# Screening crystals of space group P3m1 by estimated Vickers hardness

This search looked for an estimated Vickers hardness of 6.07 GPa, within 0.20 GPa, among 12 crystals of space group P3m1. The estimated Vickers hardness was computed candidate by candidate with PBE in GPAW 26.7.0.

The bulk modulus of each candidate was known from earlier calculations and is listed below.

```
candidate  bulk modulus (GPa)
Ga3As2P                    68
Al3Sb2As                   54
GaB2P3                    115
GaAlSb2                    48
Al2AsP                     75
AlInAs2                    57
AlGa2As3                   64
Si7Ge5                     77
In3AsP2                    55
GeSn                       45
GaInSbAs                   48
Al3SbAsP                   63
```

The choice of candidates followed a trend seen in earlier results for crystals of space group P3m1: where the bulk modulus was higher, the estimated Vickers hardness was mostly higher as well.

1. The first candidate was Ga3As2P, with a calculated estimated Vickers hardness of 6.45 GPa.
2. Too high. A lower bulk modulus was sought, and AlGa2As3, at 64 GPa, gave 6.02 GPa.

The match was found here, after two runs.